Locating the biaxial strain in the (001) plane at which KY2CuS4 (Cmcm) attains a target strain normal to the plane

At which biaxial strain in the (001) plane does KY2CuS4 (Cmcm) attain a strain normal to the plane of 0.677 % (tolerance 0.060 %)? This is addressed with PBEsol calculations performed in the unnamed plane-wave code. Calculations are available only at the following settings: -1, -0.5, +0.5 and +1 %.

An initial run at +0.5 % gives -0.312 %.

The result so far is too low. Given that a crystal that is stretched in a plane usually gets thinner across it, -1 % is chosen next and yields 0.651 %.

With this result inside the tolerance, the search concludes after two runs.